**Search over thickness of a film with (111) faces for a prescribed mean nearest-neighbour distance in Ru2P (antifluorite)**

Target: a mean nearest-neighbour distance of 2.372 Å (tolerance 0.001 Å) for Ru2P (antifluorite), adjusted through the thickness of a film with (111) faces. Method: r2SCAN, VASP. Within this data set, the setting takes the values 6.3, 9.5, 12.7 and 15.8 Å only.

The search starts at 15.8 Å, with a result of 2.375 Å.

A value that is too high at the very end of the range leaves only the settings on one side to be tried, and the search accordingly moved to 12.7 Å, where the result was 2.372 Å. This value lies within the tolerance of the target, and the search stops here.